For LaTiO3 (cubic perovskite), we look for the biaxial strain in the (001) plane at which the volume per atom equals 11.96 Å³ within a tolerance of 0.04 Å³. The answer is found by running PET-MAD-S 1.6 calculations in UPET at several settings. Runs can be carried out at -2.4, -1.2, 0, +1.2 and +2.4 % and at no other settings.

Starting at -2.4 %, the value obtained is 11.74 Å³.

The result up to here was too low. Given that stretching a crystal usually gives it more volume, the appropriate next setting was 0 %, and it gave 12.14 Å³.

A linear estimate from the last two runs places the target near -1.1 %, so the next run is made at the nearest available setting, -1.2 %. It yields 11.93 Å³.

This meets the target of 11.96 Å³ within the tolerance, and the search stopped after three runs in total.